**Picking a crystal by its volume per atom among crystals that contain nickel**

Which of these 12 crystals that contain nickel has a volume per atom of 23.336 Å³, within 0.400 Å³? We'll check them one by one, using PBE+D3(BJ) in VASP.

We don't have to calculate the mean atomic mass. It's already known for every candidate:

| candidate | mean atomic mass (u) |
|---|---|
| NiBrCl (R3m) | 58 |
| NiSO (R3m) | 36 |
| ZnNiBrN (R3m) | 54 |
| NiBr2 (R-3m) | 73 |
| NiO2 (I4/m) | 30 |
| NiTe2 (P6_3/mmc) | 105 |
| NiRuCl6 (C2) | 47 |
| NiOsCl6 (C2) | 58 |
| NiI2 (R-3m) | 104 |
| NiCl2 (R-3m) | 43 |
| NiPtS2 (R3m) | 79 |
| Ta2NiSe5 (Cmcm) | 102 |

Earlier results for crystals that contain nickel show a pattern. Those with a higher mean atomic mass mostly have a larger volume per atom. We use that to pick the next candidate.

We start with NiCl2. Its volume per atom comes out at 19.544 Å³. Too low. So next we want a higher mean atomic mass. That's NiBrCl, at 58 u. It gives 21.292 Å³. Below target. Next is NiBr2, whose mean atomic mass is higher, at 73 u. We get 23.116 Å³. That is close enough to 23.336 Å³. We are done after three runs.